Finding the strain along [11-20] under uniaxial stress for a target mean nearest-neighbour distance in Ca2Hg3Ge (R-3m)

The question is at which strain along [11-20] under uniaxial stress the mean nearest-neighbour distance of Ca2Hg3Ge (R-3m) reaches 3.14 Å, within 0.01 Å. Calculations with PET-OMat-S in UPET 0.3.1 answer it. The available settings are limited to 0, +1, +2 and +3 %.

The first run is at +1 %. It gives 3.12 Å. The value so far is too low. The direction of change is not yet known. A run at 0 % is made to find it. It gives 3.14 Å. The result falls inside the tolerance. The search is complete.